At which biaxial strain in the (001) plane does the density of Al4SbAs3 (P-43m) come to 3.95 g/cm³, within 0.01 g/cm³? To answer this, LDA+SOC calculations are run in the unnamed code at several settings. No run can be made at settings other than -0.75, 0, +0.75 and +1.5 %.

At -0.75 %, the first calculation gives 4.00 g/cm³. So far the value is too high. It is known that stretching a crystal usually lowers its density, and this points to 0 % as the next setting. The run there returns 3.97 g/cm³. A straight line through the last two runs reaches the target at about +0.50 %. The nearest available setting is +0.75 %, which gives 3.94 g/cm³. This value matches 3.95 g/cm³ within the tolerance, which ends the search.